## The strain along [001] under uniaxial stress at which AlN (zinc blende) attains a specified volume per atom

For AlN (zinc blende), the question is which strain along [001] under uniaxial stress yields a volume per atom of 10.46 Å³, within 0.01 Å³. The answer is sought through r2SCAN calculations performed with the unnamed code. The runs were restricted to -2, -1, 0, +1 and +2 %, and no other settings can be evaluated.

At 0 %, the initial calculation yields 10.43 Å³.

At this stage the result is too low. It is known that stretching a crystal usually gives it more volume. The search therefore moves to +1 %, where the value is 10.46 Å³. The target is thereby reached within the tolerance, which ends the search after a total of two runs.